Among 13 crystals that contain selenium, we search for one whose mean nearest-neighbour distance equals 2.58 Å to within 0.02 Å. Each candidate is calculated in turn with PET-OMAD-S in UPET 0.3.1. The known mean atomic mass of each candidate is shown below.

| candidate | structure | mean atomic mass (u) |
|---|---|---|
| Mg5TeSe3S | Cm | 52 |
| Zn3Cd3SeS5 | Cm | 64 |
| Pb4TeSeS2 | Pm | 137 |
| SrMgSe2 | P4/mmm | 67 |
| Mg4Te2SeS | P1 | 58 |
| ZnCd5SeS5 | P3m1 | 72 |
| Zn6Te3SeS2 | P-4m2 | 77 |
| Ca3PbSe4 | Pm-3m | 80 |
| LiZnPTe2Se2 | C2 | 74 |
| ZnBeCd4Te4Se2 | P3m1 | 99 |
| WSeO6 | P4cc | 45 |
| ZnPb6Se7 | R-3m | 133 |
| Zn6Cd2SeS7 | P3m1 | 58 |

Earlier results give a useful pointer here: among crystals that contain selenium, those with a higher mean atomic mass tend, in most cases, to have a larger mean nearest-neighbour distance as well.

A first calculation on WSeO6 yields 1.73 Å. As the value is too low, the next candidate should have a higher mean atomic mass. For ZnPb6Se7, with 133 u, the calculation gives 2.97 Å. The last two results, joined by a straight line, point to a mean atomic mass of about 105 u. We take ZnBeCd4Te4Se2, whose mean atomic mass of 99 u is closest, and obtain 2.59 Å. The search thus ends with this crystal, which matches the target of 2.58 Å within the tolerance. In total it took three runs.